Candidates are drawn from 14 crystals that contain phosphorus, and for each in turn the Young's modulus is calculated with SevenNet-l3i5 in SevenNet. The aim is a value of 87.46 GPa, within 3.00 GPa. Values of the mean nearest-neighbour distance from earlier calculations are given for each candidate in the table below.

```json
[
  {"candidate": "Al5In2P7", "structure": "I-4m2", "mean nearest-neighbour distance (Å)": 2.4174},
  {"candidate": "YPO4", "structure": "I4_1/amd", "mean nearest-neighbour distance (Å)": 1.6857},
  {"candidate": "Al4SbP3", "structure": "Amm2", "mean nearest-neighbour distance (Å)": 2.4192},
  {"candidate": "GaB2SbP2", "structure": "P3m1", "mean nearest-neighbour distance (Å)": 2.1087},
  {"candidate": "Ga4In2SbAs4P", "structure": "Pm", "mean nearest-neighbour distance (Å)": 2.4990},
  {"candidate": "InPN2O", "structure": "Cm", "mean nearest-neighbour distance (Å)": 1.7328},
  {"candidate": "Al2PN", "structure": "P3m1", "mean nearest-neighbour distance (Å)": 2.0097},
  {"candidate": "AlGa2In2As3P2", "structure": "Cm", "mean nearest-neighbour distance (Å)": 2.4638},
  {"candidate": "InP", "structure": "wurtzite", "mean nearest-neighbour distance (Å)": 2.5761},
  {"candidate": "NaTaP2", "structure": "R-3m", "mean nearest-neighbour distance (Å)": 2.6227},
  {"candidate": "InP", "structure": "rock salt", "mean nearest-neighbour distance (Å)": 2.7703},
  {"candidate": "TaPO", "structure": "C2/m", "mean nearest-neighbour distance (Å)": 2.0864},
  {"candidate": "Ga5InSb3AsP2", "structure": "Cm", "mean nearest-neighbour distance (Å)": 2.4962},
  {"candidate": "Mn2Cu2AsP", "structure": "P4mm", "mean nearest-neighbour distance (Å)": 2.3473}
]
```

Within crystals that contain phosphorus, earlier work shows that a lower Young's modulus is mostly found together with a larger mean nearest-neighbour distance, and candidates are chosen accordingly.

1. The first candidate is Al2PN, with a Young's modulus of 100.12 GPa.
2. The value lies above the target, so GaB2SbP2, whose mean nearest-neighbour distance of 2.1087 Å is larger, is calculated next, giving 136.59 GPa.
3. With GaB2SbP2, the search moves away from the target despite the rule of thumb, indicating that more than the mean nearest-neighbour distance matters. With the result above the target, NaTaP2 follows, having a mean nearest-neighbour distance of 2.6227 Å, which is larger. Its result is 74.48 GPa.
4. Drawing a straight line through the two latest results gives a mean nearest-neighbour distance of roughly 2.5153 Å. Ga4In2SbAs4P, with 2.4990 Å, is nearest among those remaining and returns 69.67 GPa.
5. Contrary to the rule of thumb, Ga4In2SbAs4P lies further from the target, which shows that the mean nearest-neighbour distance is not all that counts. With the result below the target, Mn2Cu2AsP follows, having a mean nearest-neighbour distance of 2.3473 Å, which is smaller. Its result is 112.08 GPa.
6. Linear estimation from the last two results points to a mean nearest-neighbour distance near 2.4354 Å. Al4SbP3, whose mean nearest-neighbour distance is 2.4192 Å, is the closest left, and it gives 86.37 GPa.

The result falls within the tolerance of the target, so this is the crystal being sought.